Which of the films with (001) faces meets a set electron affinity

Among 10 films with (001) faces, we look for an electron affinity of 2.8 eV within 0.1 eV. Candidates are run one after another with PBE in GPAW. The structures had been relaxed beforehand with PBEsol. Below, each candidate is listed with its band gap from earlier calculations.

\begin{tabular}{lrrr}
\hline
candidate & crystal structure & film & band gap (eV) \\
\hline
AgAsO2(001) & C2 & 12.6 Å & 2.3 \\
HfO2(001) & rutile & 8.0 Å & 3.2 \\
Li3Ag2I5(001) & – & 15 Å, Ag at the surface & 1.0 \\
Li3Cu2I5(001) & – & 15 Å, Cu at the surface & 0.4 \\
TeO2(001) & P4\_12\_12 & 5.6 Å & 1.0 \\
Zn3W3Se4O8(001) & – & 7 Å, Se at the surface & 0.3 \\
Os3Te2Se4(001) & – & 9 Å, Te at the surface & 0.2 \\
RbLiF2(001) & C2/c & 3.9 Å & 5.0 \\
Ta3N5(001) & – & 10 Å, Ta at the surface & 1.2 \\
SnS2(001) & Fd-3m & 10.3 Å & 0.9 \\
\hline
\end{tabular}

For films with (001) faces, earlier results mostly pair a larger band gap with a smaller electron affinity. Candidates are picked with this in mind. Starting from TeO2(001), the calculated electron affinity is 4.5 eV. With the result too high, we turn to HfO2(001), which has a larger band gap (3.2 eV). Result: 2.0 eV. The linear estimate from the last two results is a band gap of about 2.5 eV. AgAsO2(001), with 2.3 eV, is nearest among those left and gives 2.8 eV. The search is therefore over: this crystal meets 2.8 eV.